Among 11 crystals that contain lithium, one is to be found whose volume per atom equals 35.0 Å³ within a tolerance of 0.9 Å³. The candidates are calculated one after another, with PBE+SOC in SIESTA. The mean atomic mass of each candidate is already known and is listed below.

```
candidate             mean atomic mass (u)
Ba2NaLiPd2H6 (P-3m1)                  43.6
LiAgS (P4/nmm)                        49.0
LiCl (rock salt)                      21.2
Li2O (Pn-3m)                          10.0
LiBr (NiAs type)                      43.4
RbLiH2 (P4/mmm)                       23.6
LiI (wurtzite)                        66.9
SrLi (CsCl type)                      47.3
LiAgTe (P4/nmm)                       80.8
NaLiMg2Pd2H6 (P-3m1)                  24.8
Li2F (CdI2 type)                      11.0
```

Earlier results for crystals that contain lithium show that those with a higher mean atomic mass mostly have a larger volume per atom. This is used to guide the choice of the next candidate. The first candidate is LiCl, and its volume per atom is found to be 17.3 Å³. Since the result falls short of the target, the next candidate should have a higher mean atomic mass. LiI is chosen (66.9 u), and 34.5 Å³ is obtained. This crystal meets the target within the tolerance, and no further candidates are examined after two runs.